For GaS (P-6m2), the biaxial strain in the (0001) plane is varied until the band gap reaches 1.56 eV within 0.04 eV. Each run is a PBE+D3(BJ) calculation in VASP. No values are stored for settings other than -1.5, 0, +1.5 and +3 %.

The first run, at +3 %, gives 0.92 eV. With the first run at an extreme setting and a result below the target, there is no room to go further out. The search continues with +1.5 % and obtains 1.26 eV. A straight line through the last two runs reaches the target at about +0.2 %. The nearest available setting is 0 %, which gives 1.56 eV. That is within the tolerance. The setting sought is 0 %, with 1.56 eV, found after three runs.